Adjusting the pressure to reach a target volume per atom in BiSbTe3 (P2/m)

The task was to determine the pressure that brings the volume per atom of BiSbTe3 (P2/m) to 32.36 Å³ within 0.08 Å³. I used SCAN+rVV10 in VASP for this. Please keep in mind that the runs are restricted to 0, 0.5, 1 and 1.5 GPa.

The starting point was 0 GPa, where the result was 33.39 Å³.

With the result too high, I relied on the fact that pressure lowers the volume per atom. That points towards 0.5 GPa, which gave 32.79 Å³.

Drawing a straight line through the last two results, one arrives at about 0.86 GPa. The closest setting available is 1 GPa, and it gave 32.32 Å³.

With this result the target is met within the tolerance, after three runs.